### Matching a wanted band gap within a set of crystals of three elements

To find a crystal with a band gap of 0.91 eV, within 0.10 eV, among 9 crystals of three elements, we calculate the band gap of the candidates one by one, with GLLB-SC in GPAW. The structures used here were not relaxed with the same method. They had been relaxed earlier with r2SCAN. For every candidate we already have the mean atomic mass, and the table gives it.

```
candidate  structure  mean atomic mass (u)
Al5InN6         P3m1                  27.8
TiAl2Ru        F-43m                  50.7
Ge2Bi2Se5         Cm                 106.5
MgCdTe2         P3m1                  98.0
Hf3Si3N8        Imm2                  52.3
Al5GaSb6          Cm                  77.9
SnBrCl          Cmmm                  78.0
Cs2PtCl6       Fm-3m                  74.8
CaTiO3        I4/mcm                  27.2
```

For crystals of three elements, earlier results suggest that where the mean atomic mass is higher, the band gap is mostly smaller. That points us toward the next candidate. First we calculate MgCdTe2 and obtain 2.32 eV. Since the value is too high, we pick a candidate with a higher mean atomic mass. That is Ge2Bi2Se5, at 106.5 u, which yields 0.88 eV. With this crystal the target of 0.91 eV is met, and the search ends after two runs.